### Searching films with (010) faces that contain sulfur for a given electron affinity

We seek, among 9 films with (010) faces that contain sulfur, a crystal whose electron affinity is 4.60 eV, to within 0.04 eV. Candidates are calculated one after another with PBEsol in VASP 6.6.1.

Earlier calculations give the band gap of every candidate. These values are collected in the following table.

```
candidate,crystal structure,film,band gap (eV)
BaSn2PbS4(010),C2/m,10.5 Å,0.8
Cu2GeS3(010),Cc,11.1 Å,0.5
Bi2Sb2Te5S(010),Cm,4.3 Å,1.2
CuAgS(010),Cmcm,13.4 Å,0.2
ZnAsS(010),Pnma,3.7 Å,1.1
AgPS3(010),C2/m,6.7 Å,1.8
Zn2SO(010),Cm,5.2 Å,2.2
Cu2SiSeS2(010),Imm2,22.0 Å,0.3
Ge3Te2S(010),Cm,8.1 Å,0.7
```

Among films with (010) faces that contain sulfur, a larger band gap has in earlier results mostly gone together with a smaller electron affinity. The search draws on this tendency.

The first candidate is Zn2SO(010). Its electron affinity comes out as 4.01 eV.

This is too low, so a crystal with a smaller band gap comes next. It is Bi2Sb2Te5S(010), with a band gap of 1.2 eV, and it gives 3.56 eV.

With Bi2Sb2Te5S(010), the search moves away from the target. The band gap clearly does not account for everything. We proceed nonetheless. Since the value is too low, the next candidate should have a smaller band gap. For CuAgS(010) (0.2 eV), the result is 4.60 eV.

This lies within the tolerance. This crystal is the one that was sought.